# Tuning the volume per atom of InSb (wurtzite) through the biaxial strain in the (0001) plane

We look for the biaxial strain in the (0001) plane that brings the volume per atom of InSb (wurtzite) to 36.5 Å³ (tolerance 0.1 Å³), calculating with PBE in GPAW 26.7.0. The available settings are -1.6, -0.8, 0, +0.8 and +1.6 %, and no others.

We start at 0 % and get 36.1 Å³. We are too low at the moment. Since stretching a crystal usually gives it more volume, +0.8 % is the sensible next step. It comes out at 36.5 Å³. That matches 36.5 Å³ within the tolerance, so no more runs are needed.